We seek, among 15 crystals of space group R3m, a crystal whose density is 5.237 g/cm³, to within 0.100 g/cm³. Candidates are calculated one after another with r2SCAN in the unnamed plane-wave code.

The following table gives the known mean atomic mass of each candidate.

```
candidate	mean atomic mass (u)
Al4AsP3	34.47
MoSiC2	37.01
CdHgS2	94.28
SrTiO3	36.70
Ga2In5As7	88.43
NbSiC2	36.25
Co2Ni2RuSi10	41.14
BaPbO3	78.51
BaSrZr2O6	50.34
MgAl2O4	20.32
Ga2In2AsN3	60.75
Ga4InP5	54.86
In4AsP3	78.39
ZnS	48.72
KNbO3	36.00
```

The choice is guided by a trend seen in earlier results for crystals of space group R3m. In these, the density is mostly higher where the mean atomic mass is higher.

We begin with BaPbO3, which gives 8.244 g/cm³.

This is too high, so a crystal with a lower mean atomic mass comes next. It is MgAl2O4, with a mean atomic mass of 20.32 u, and it gives 3.598 g/cm³.

A linear estimate gives a mean atomic mass of about 40.85 u for the target. Of the candidates left, Co2Ni2RuSi10 lies closest, at 41.14 u. It gives 5.212 g/cm³.

This lies within the tolerance. This crystal is the one that was sought.